The task is to find which of 10 crystals of three elements has an elastic constant C44 of 22.92 GPa, within 5.00 GPa. For this, the elastic constant C44 of one candidate after another is calculated with LDA, using the unnamed code.

Earlier calculations have provided the volume per atom of all candidates. They are collected in the following table.

```
candidate     structure  volume per atom (Å³)
CePdSn     half-Heusler                23.647
FeNiPt2          P4/mmm                12.832
TiSnS4              I-4                23.616
B2PN              P-6m2                11.837
ScPdSn     half-Heusler                20.451
Si7SnC8           F-43m                10.760
ZrPCl              P3m1                22.014
KNaGa3           I4/mmm                23.858
TaGeC2           P6_3mc                12.834
ScPO4               I-4                21.183
```

The choice of candidates can be guided by earlier results for crystals of three elements. In those, the elastic constant C44 was mostly lower when the volume per atom was larger. To begin with, the elastic constant C44 of FeNiPt2 is calculated. It is 138.50 GPa. The value is too high. The next candidate is therefore ZrPCl, whose volume per atom of 22.014 Å³ is larger, and 9.64 GPa is found for it. A straight line through the last two results puts the target at a volume per atom of about 21.068 Å³. Of the remaining candidates, ScPO4 comes nearest, with 21.183 Å³, and gives 22.28 GPa. The crystal that was sought has thus been found.